We look for the biaxial strain in the (001) plane at which Pt2Ir (Immm) has a density of 20.947 g/cm³, within 0.040 g/cm³, and run PBE calculations in GPAW to find it. The data set contains runs at 0, +1, +2 and +3 % only.

We start at +3 % and obtain 20.437 g/cm³. So far the result is too low. Because stretching a crystal usually lowers its density, the next run uses +1 % and obtains 20.961 g/cm³. That matches the target of 20.947 g/cm³ within the tolerance, and the search ends after two runs. By interpolation, the value would be exactly 20.947 g/cm³ at about +1.05 %.